Among 11 crystals of four elements, one with a density of 4.88 g/cm³ is sought. The tolerance is 0.30 g/cm³. Calculations use MACE-MPA-0 in MACE and cover one candidate per run.

The mean atomic mass is available for all candidates. The table shows it.

| candidate | mean atomic mass (u) |
|---|---|
| ScGa2BN4 (Pm) | 31.4 |
| Ca2TaBiO6 (Amm2) | 56.6 |
| ZrHf4C4N (R3m) | 86.7 |
| SnBiPS6 (R3) | 61.2 |
| Sc4AlInFe2 (Pmmm) | 54.2 |
| Li3Al2GaO6 (P31m) | 20.0 |
| ZrHfTiO6 (P3m1) | 46.0 |
| GaIn3Sb2As2 (P3m1) | 100.9 |
| Co3Ni3Si2Ge (Pm) | 53.5 |
| Li4Mg4AsP3 (P-43m) | 24.4 |
| Lu3GeN3O2 (Fmm2) | 74.6 |

The choice of candidates relies on earlier results for crystals of four elements. There, the density mostly rises with the mean atomic mass. Those with a higher mean atomic mass mostly have a higher density.

Run 1: ZrHfTiO6. Result: 7.21 g/cm³. The last result is too high. A crystal with a lower mean atomic mass is next. This is Li4Mg4AsP3, with a mean atomic mass of 24.4 u. It gives 2.20 g/cm³. By a straight line through the last two points, the target needs a mean atomic mass of about 36.0 u. Of the remaining crystals, ScGa2BN4 is closest with 31.4 u. It yields 4.81 g/cm³. This crystal is the one sought. The search ends after three runs.